Aim: find the thickness of a film with (101) faces at which BeO (P4_2/mnm) has a band gap of 7.19 eV (tolerance 0.01 eV). Method: HSE06, run in the unnamed plane-wave code. Calculations are limited to the settings 4.6, 7, 9.3 and 11.6 Å.

Starting at 7 Å gives 7.08 eV.

Result below target, direction not yet known. A further run at 4.6 Å gives 6.92 eV.

Reversed direction after a step the wrong way. The run at 9.3 Å gives 7.16 eV.

The change was in the right direction but too small. Continued to 11.6 Å, which gives 7.19 eV.

This is close enough to 7.19 eV, so the search ends here, after four runs.